## Basal-plane phonon-limited resistivity at 300 K as the selection criterion among crystals of space group P4mm

The target was a basal-plane phonon-limited resistivity at 300 K of 10.32 μΩ cm, within 0.50 μΩ cm, among 9 crystals of space group P4mm. Calculations used PBEsol in the unnamed code, one candidate at a time.

The Drude plasma energy of each candidate was known from earlier calculations and is listed below.

| candidate | Drude plasma energy (eV) |
|---|---|
| TaAlCoNi | 4.83 |
| Al3NiAgIr | 5.37 |
| TiTaV2Ge2 | 3.70 |
| PtRhRu2 | 8.16 |
| Ta2CuRu | 3.92 |
| PtRhMo2 | 5.87 |
| TiNbPtRu | 3.87 |
| Al3NiRhRu | 4.37 |
| TaAlCuAg | 4.82 |

Among crystals of space group P4mm, a higher Drude plasma energy had mostly gone with a lower basal-plane phonon-limited resistivity at 300 K in earlier results. The search used this as a guide, within crystals of space group P4mm only.

The first calculation, for TaAlCoNi, returned 18.25 μΩ cm. Since the value exceeded the target, PtRhMo2 was chosen for its higher Drude plasma energy of 5.87 eV. Its result was 10.39 μΩ cm. This crystal met the target, so the search stopped here.